Suppose we want the volume per atom of TaCuN2 (R-3m) to be 12.009 Å³, give or take 0.030 Å³. What biaxial strain in the (10-10) plane is needed? Calculations with PET-OMAD-S, using UPET, will tell us. Each calculation has to use one of the settings listed here: -1.6, -0.8, 0, +0.8 and +1.6 %.

Starting at +1.6 %, we obtain 12.454 Å³. So far the value is too high. Since stretching a crystal usually gives it more volume, the next setting to try is +0.8 %, which gives 12.329 Å³.

A linear estimate from the last two runs points to about −1.25 %. The nearest setting we can use is −1.6 %, and it gives 11.886 Å³. Fitting a straight line to the last two runs puts the target at about −0.93 %. Running at the nearest available setting, −0.8 %, we obtain 12.018 Å³. This lies within the tolerance, so the search is finished after four runs.

Here, in order, is the full list of runs that we have just worked through.

| strain (%) | volume per atom (Å³) |
|---|---|
| 1.6 | 12.454 |
| 0.8 | 12.329 |
| −1.6 | 11.886 |
| −0.8 | 12.018 |